**Searching sheets that contain selenium for a given minimum direct gap**

We have 11 sheets that contain selenium, and we want the one whose minimum direct gap comes to 2.2 eV, give or take 0.1 eV. Each candidate gets its own r2SCAN+D3(BJ) calculation in the unnamed plane-wave code. Each candidate's mean nearest-neighbour distance is already known from earlier calculations, and the table collects them:

| candidate | form | mean nearest-neighbour distance (Å) |
|---|---|---|
| Ga3In3TeSe5 | 2 layers | 2.52 |
| WMoSe2S2 | 5 layers | 2.44 |
| Hf2SeS3 | single layer | 2.56 |
| Al2Se5 | 2 layers | 2.41 |
| In4TeSeS2 | 3 layers | 2.58 |
| ScSbTeSe2 | single layer | 2.81 |
| WSeS | single layer | 2.44 |
| AlIn3Se4 | 4 layers | 2.54 |
| Ga4In2SeS5 | single layer | 2.39 |
| Sn2SeS3 | 4 layers | 2.59 |
| Ga2TeSe | 3 layers | 2.50 |

For sheets that contain selenium, earlier results suggest that a larger mean nearest-neighbour distance mostly goes with a smaller minimum direct gap. That tells us which candidate to try. Starting with In4TeSeS2, the minimum direct gap is 1.3 eV. As the result falls short of the target, Ga4In2SeS5, with a smaller mean nearest-neighbour distance of 2.39 Å, is calculated next and gives 2.5 eV. The result exceeds the target, so a larger mean nearest-neighbour distance is needed. WSeS has 2.44 Å and gives 1.8 eV. A straight line through the last two results puts the target at a mean nearest-neighbour distance of about 2.41 Å. Of the crystals left, Al2Se5 comes closest with 2.41 Å, and it gives 1.8 eV. After four runs, the picture is this. Based on our results and the rule behind the search, the wanted crystal should have a mean nearest-neighbour distance between 2.39 Å and 2.41 Å. When we check the untried candidates, not one of them has a mean nearest-neighbour distance in that interval. So we close the search without finding it. For reference, the closest value we saw was Ga4In2SeS5's, 2.5 eV.